# CdPb3Te3Se (Pmmm): reaching a set volume per atom by adjusting share of Pb replaced by Sn

The aim of this search is the share of Pb replaced by Sn that brings the volume per atom of CdPb3Te3Se (Pmmm) to 29.82 Å³ within 0.08 Å³. All runs use PBEsol in SIESTA 5.4.2. I have set up calculations at 0, 16.7, 66.7, 83.3 and 100 % only. Settings between these values are not possible.

My first calculation was at 83.3 %. The result is 29.54 Å³. The value is below the target, and with a single point I cannot tell which way to move. I tried 100 % next and got 29.31 Å³. Fitting a line to the last two runs puts the target at about 63 %, so I went to 66.7 % as the nearest setting. It gives 29.81 Å³. Since this is within the tolerance, no further runs were needed.